### Reaching a chosen band gap in Cd4Te3Se (P-43m) by adjusting shear strain between [001] and [110]

Our aim is to tune the shear strain between [001] and [110] until the band gap of Cd4Te3Se (P-43m) equals 1.26 eV within 0.01 eV, with every step computed using HSE06@PBE in GPAW 26.7.0. The structures used here were not relaxed with the same method but had been relaxed beforehand with PBEsol. The settings available for the runs are limited to 0, +1.8, +3.6 and +5.4 %.

At +3.6 %, the initial run gives a value of 1.22 eV. This is too low, and a single run does not tell us which way to move, so a second run is made at +1.8 %. It gives 1.28 eV. Although the target of 1.26 eV lies between the results for +1.8 % and +3.6 %, which are neighbours among the available settings, neither result is within the tolerance, so no setting meets the requirement. The nearest is +1.8 %, giving 1.28 eV. Interpolating linearly between the two suggests that the target would be reached at roughly +2.4 %.